The task is to find which of 9 crystals that contain niobium has a formation energy of −2.942 eV/atom, within 0.090 eV/atom. We calculate the formation energy one candidate at a time with SevenNet-l3i5 in SevenNet. For each candidate, the mean nearest-neighbour distance is known from earlier calculations and appears in the following table.

| candidate | mean nearest-neighbour distance (Å) |
|---|---|
| NbMoB4 (P6/mmm) | 2.001 |
| MgSc2NbO6 (R32) | 1.964 |
| Nb3CN2 (P-6m2) | 2.257 |
| TaNb3Ge4Bi2Sb2 (I4mm) | 2.787 |
| Mg4NbAlO8 (I-4) | 1.871 |
| ZrNbO4 (Pmn2_1) | 2.059 |
| Hf2NbN3 (P-3m1) | 2.234 |
| ScNbO4 (I-4m2) | 2.020 |
| Ba2LaNbSe6 (C2/m) | 2.766 |

The choice draws on earlier results for crystals that contain niobium: where the mean nearest-neighbour distance is larger, the formation energy is mostly higher as well.

1. The first candidate is ZrNbO4, with a formation energy of −2.806 eV/atom.
2. The result exceeds the target. We move to a smaller mean nearest-neighbour distance and take ScNbO4 (2.020 Å), which yields −2.981 eV/atom.

This crystal fits the target of −2.942 eV/atom, and the search stops here.